## Crystals that contain indium: selection by transverse speed of sound

Among 11 crystals that contain indium, one is sought whose transverse speed of sound equals 2.169 km/s within 0.090 km/s. Each candidate is calculated in turn with r2SCAN in the unnamed code. Earlier calculations give the volume per atom of each candidate, as listed in the following table.

```
candidate           volume per atom (Å³)
AlGaInSb3 (Cm)                      31.0
In2Cu2TeSeS2 (P1)                   24.2
InCu2Sb (P-6m2)                     18.7
ScIn3 (Cu3Au type)                  22.7
YInN2 (P4/mmm)                      13.8
Sc5InN6 (P2/m)                      11.6
ScAlGaInO6 (R3)                     10.6
LuGaIn2O6 (P-6m2)                   12.8
ScGaIn2O6 (R3)                      11.6
GaIn5N6 (P31m)                      14.8
ZnIn2Se4 (I-4)                      27.5
```

Earlier results for crystals that contain indium show that those with a larger volume per atom mostly have a lower transverse speed of sound. This guides the choice of candidates.

The calculation for LuGaIn2O6, the first candidate, gives 2.837 km/s.

The result lies above the target, so the search turns to GaIn5N6, whose volume per atom of 14.8 Å³ is larger. Its calculated value is 3.053 km/s.

The value for GaIn5N6 runs against the expected trend and lies further from the target. Other factors besides the volume per atom play a part, and the search continues. Because the last result is too high, the search moves to a crystal with a larger volume per atom, namely InCu2Sb (18.7 Å³). The result is 2.131 km/s.

That result is within the tolerance, so this is the crystal that was sought.